This part looks for the biaxial strain in the (0001) plane that gives Zr5Sn3Se (P6_3/mcm) a density of 7.920 g/cm³, within 0.020 g/cm³. All runs use PET-OMAD-S in UPET. Calculations are only available at the following settings: -1.6, -0.8, 0, +0.8 and +1.6 %.

We start at 0 %, which gives 7.847 g/cm³.

So far the result is too low. We know that stretching a crystal usually lowers its density, and that points the search toward -1.6 %. The run with -1.6 % gave 8.020 g/cm³.

Drawing a straight line through the last two results puts the target at about -0.68 %. We run at -0.8 %, the closest setting available, and get 7.934 g/cm³.

This meets the target of 7.920 g/cm³ within the tolerance, so no further runs are needed.